This memo tracks a search through 10 crystals that contain ruthenium for a Sommerfeld coefficient of 1.1 mJ/(K²·mol of atoms), within 0.1 mJ/(K²·mol of atoms). Each candidate is run separately with PBEsol+DMFT in w2dynamics. The geometries were taken as relaxed with r2SCAN, a different method from the one used for these results. DMFT describes the paramagnet at 600 K. Here is the maximum instantaneous d-shell moment of each candidate, taken from earlier calculations:

```
candidate    structure  max. instantaneous moment of a d shell (μB)
CoNi2RuSi8        R-3m                                         1.34
Ta2CrRuN2         P4mm                                         2.20
Pt3Ru           P4/mmm                                         1.60
In3Ru2Pb          Pmmm                                         1.46
RuSe2           rutile                                         1.47
ZrTaNbRu3         P4mm                                         1.72
Pt3Ru       Cu3Au type                                         1.66
RuSi2           P4/mmm                                         1.39
IrRuO4          I4_1md                                         1.50
Al2CuRu         P4/mmm                                         1.35
```

The choice is guided by earlier results for crystals that contain ruthenium, where a larger maximum instantaneous d-shell moment usually came with a larger Sommerfeld coefficient. The first candidate is Pt3Ru (P4/mmm), and its Sommerfeld coefficient comes out at 3.4 mJ/(K²·mol of atoms). That is too high, so we move to a crystal with a smaller maximum instantaneous d-shell moment: CoNi2RuSi8, at 1.34 μB. It gives 0.6 mJ/(K²·mol of atoms). The straight line through the two most recent results hits the target at about 1.39 μB in maximum instantaneous d-shell moment. Nearest remaining is RuSi2, at 1.39 μB, giving 0.6 mJ/(K²·mol of atoms). The result is below target, so a larger maximum instantaneous d-shell moment is called for. RuSe2 has 1.47 μB and comes out at 1.1 mJ/(K²·mol of atoms). This is the crystal we were looking for, so the search stops after four runs.